# GaIn3S6 (R3): adjusting biaxial strain in the (0001) plane to reach a given band gap

The task in this entry is to find the biaxial strain in the (0001) plane at which the band gap of GaIn3S6 (R3) comes to 0.162 eV, with a tolerance of 0.020 eV. I use PBEsol+D3(BJ) in VASP. The structures used here had been relaxed beforehand with r2SCAN, not with the method of the calculations themselves. Calculations can be done at -3, -1.5, 0, +1.5 and +3 % and at no other settings.

I start at 0 % and obtain 0.295 eV. Too high. To find the direction I need a second point, and at +3 % I obtain 0.000 eV. Drawing a straight line through the two latest results, I expect the target at roughly +1.4 %. The nearest setting I can use is +1.5 %. It gives 0.156 eV. This meets the target of 0.162 eV within the tolerance, so no further run is needed.